## Ge3C (P3m1): reaching a target mean nearest-neighbour distance by varying the thickness of a film with (11-20) faces

The mean nearest-neighbour distance of Ge3C (P3m1) depends on the thickness of a film with (11-20) faces. We look for the thickness of a film with (11-20) faces that gives 2.077 Å, within 0.004 Å. For this we run PBEsol calculations in GPAW. Only a fixed set of settings is available. These are 3.6, 5.4, 7.2 and 9 Å.

The first setting tried is 9 Å. It yields 2.091 Å. The first run used the setting at one end of the range, and its result was too high. Only settings on one side of it are left. The next run uses 7.2 Å. It gives 2.078 Å. The result agrees with 2.077 Å within the tolerance. The search ends after two runs.